The exercise asked at which thickness of a film with (0001) faces the density of states near the Fermi level of Ti (P6/mmm) reached 1.33 states/eV per atom, within 0.02 states/eV per atom. Calculations with PBE in VASP were used to answer it. Only 4.7, 7.5, 10.4 and 13.2 Å were open to calculation, so the answer had to be chosen from among these values.

At 4.7 Å, the first calculation gave 1.75 states/eV per atom. With the first run at the end of the available range and its result too high, every remaining candidate lay on one side. We took 10.4 Å next and obtained 1.40 states/eV per atom. That step moved in the right direction but fell short, so we went on to 13.2 Å and obtained 1.34 states/eV per atom. The value was within the tolerance of the target, which ended the search.